Among 8 crystals of three elements, the search looks for a minimum direct gap of 1.350 eV, allowing 0.030 eV. Each candidate is calculated separately with PBEsol+D3 in GPAW. The crystal structures were relaxed beforehand with HSE06. The mean atomic mass of every candidate is already known and is listed below.

| candidate | mean atomic mass (u) |
|---|---|
| Mg2PN3 (Cmc2_1) | 20.27 |
| AlCuTe2 (I-42d) | 86.43 |
| MgPbP2 (I-42d) | 73.36 |
| Al3InP4 (Amm2) | 39.96 |
| ZnSnO3 (R3c) | 46.42 |
| Al3GaP4 (Amm2) | 34.32 |
| GaCuS2 (I-42d) | 49.35 |
| Al5Sb3Te3 (Pmm2) | 80.27 |

For crystals of three elements, earlier results link a higher mean atomic mass to a smaller minimum direct gap in most cases. Candidates are chosen with this in mind.

Run 1: Al3InP4, with a minimum direct gap of 1.386 eV.

The result exceeds the target. Next comes ZnSnO3, whose mean atomic mass is higher at 46.42 u. Result: 1.348 eV.

This crystal is the one sought, and the search stops after two runs.